Among 15 crystals of space group Pmm2 that contain oxygen, the one with a density of 6.6 g/cm³, within 0.1 g/cm³, was sought. The density was calculated for one candidate at a time at the PBEsol level with VASP. Values of the mean atomic mass, available for all candidates beforehand, are collected below.

| candidate | mean atomic mass (u) |
|---|---|
| SrSn2PbO6 | 63 |
| NaLaHf2O6 | 61 |
| ScCuSn2O6 | 44 |
| ZrMoO6 | 35 |
| Ba2TiPbO6 | 63 |
| WTeO6 | 51 |
| ZnCu3O4 | 40 |
| KScZr2O6 | 36 |
| HfTiPb2O6 | 74 |
| SrCaHfTiO6 | 45 |
| Cs5Rb6NaO12 | 58 |
| Ba2ZrTiO6 | 51 |
| LiHf2GaO6 | 53 |
| KScHf2O6 | 54 |
| ZrTi2SnO8 | 36 |

Earlier results for crystals of space group Pmm2 that contain oxygen show that those with a higher mean atomic mass mostly have a higher density. This trend was used to guide the choice of candidates.

For Ba2ZrTiO6, the first candidate, the density was calculated as 6.1 g/cm³. Since the value fell short of the target, KScHf2O6, with a higher mean atomic mass of 54 u, was calculated next, yielding 6.6 g/cm³. With this value, the crystal sought was found, and no further candidates were examined.